The question is at which biaxial strain in the (110) plane the mean nearest-neighbour distance of SrTiO3 (I4/mcm) reaches 2.1060 Å, within 0.0008 Å. I answered it with HSE06 calculations in VASP 6.6.1. We can only run the calculations at -0.75, 0, +0.75 and +1.5 %.

Run one, at 0 %: 2.1001 Å. The value so far is too low. Since stretching a crystal usually moves its atoms apart, the next run was +1.5 %, which gave 2.1065 Å. That is within the tolerance of the target, so the search ends here. Between the runs, interpolation gives 2.1060 Å at about +1.383 %.